This search looked for a lattice parameter a of 3.0124 Å, within 0.0200 Å, among 14 crystals of space group P4mm that contain rhodium. The lattice parameter a was computed candidate by candidate with PBEsol in GPAW.

The table below gives the known mean atomic mass of every candidate.

| candidate | mean atomic mass (u) |
|---|---|
| TaAlCoRh | 92 |
| Al3NiRhRu | 57 |
| TiAlCoRh | 59 |
| PtRhIr2 | 171 |
| Al6Ni2PtRh3 | 65 |
| Al6CoRhRu4 | 61 |
| Ti2Al3RhRu4 | 68 |
| Al3NiRhIr | 72 |
| Al4CoRh2Ru | 59 |
| PtRhRu2 | 125 |
| HfAlCoRh | 92 |
| PtRhMo2 | 122 |
| Al3CoNiRh | 50 |
| NbAlCoRh | 70 |

The choice of candidates followed a trend seen in earlier results for crystals of space group P4mm that contain rhodium: where the mean atomic mass was higher, the lattice parameter a was mostly smaller. The search began with PtRhMo2, which gave 2.7180 Å. Too low. A lower mean atomic mass was sought, and TaAlCoRh, at 92 u, gave 2.8350 Å. Below target, so the search moved to a lower mean atomic mass: Al3NiRhIr (72 u) gave 2.9606 Å. From the last two points, a straight line gave about 64 u for the mean atomic mass at the target. Al6Ni2PtRh3, with 65 u, was nearest among those left and gave 2.9501 Å. For Al6Ni2PtRh3, the value went the wrong way despite the rule of thumb. The mean atomic mass alone did not decide the outcome, and the search went on. Since the value fell short of the target, TiAlCoRh was chosen for its lower mean atomic mass of 59 u. Its result was 3.0077 Å. With this result inside the tolerance, the crystal was identified and no further candidates were examined. The search used five runs.